This search looks for the biaxial strain in the (0001) plane at which the density of WMoO4 (P-6m2) equals 8.18 g/cm³, to within 0.02 g/cm³. All runs are done with PBE+D3(BJ) in GPAW. Runs can only be done at -1, 0, +1 and +2 %.

At 0 %, the first value is 8.31 g/cm³.

So far the result is too high. It is known that stretching a crystal usually lowers its density. This points to +1 % as the next setting, which gives 8.17 g/cm³.

That lies within the tolerance around the target of 8.18 g/cm³. The search stops here.